This search finds the strain along [010] under uniaxial stress that gives Ga8SbP7 (Cm) a volume per atom of 22.41 Å³, within 0.03 Å³. Each run is a PET-OMat-S calculation in UPET. Calculations are available only at 0, +1.5, +3 and +4.5 %.

The first run, at +1.5 %, gives 22.09 Å³.

The value so far is too low. Since stretching a crystal usually gives it more volume, the next run uses +3 %, which gives 22.26 Å³.

A straight line through the two latest results meets the target near +4.3 %, so the next run uses +4.5 % and gives 22.43 Å³.

The value falls within the tolerance, and no further runs are needed.